Screening crystals of space group Cmc2_1 that contain oxygen for a target density

The aim of this search is to find which of 9 crystals of space group Cmc2_1 that contain oxygen has a density of 3.98 g/cm³, within 0.06 g/cm³. The density is calculated for one candidate at a time with PBE in the unnamed plane-wave code.

Each candidate's mean atomic mass, known beforehand, is given in the following table.

| candidate | mean atomic mass (u) |
|---|---|
| SnO | 67.4 |
| MgCd2O3 | 49.5 |
| In2Te2O | 100.2 |
| ZnBe2O3 | 21.9 |
| SiO2 | 20.0 |
| Zn2SnO3 | 49.6 |
| Be2CdO3 | 29.7 |
| Zn2BeO3 | 31.3 |
| PbO2 | 79.7 |

The choice among the candidates draws on earlier results for crystals of space group Cmc2_1 that contain oxygen, in which those with a higher mean atomic mass mostly also have a higher density. The search started from Zn2BeO3, for which the calculated density is 5.09 g/cm³. Since the value exceeds the target, the next candidate was chosen with a lower mean atomic mass. This is SiO2, at 20.0 u, and the result was 4.00 g/cm³. The result matches the target of 3.98 g/cm³, so this is the crystal that was looked for.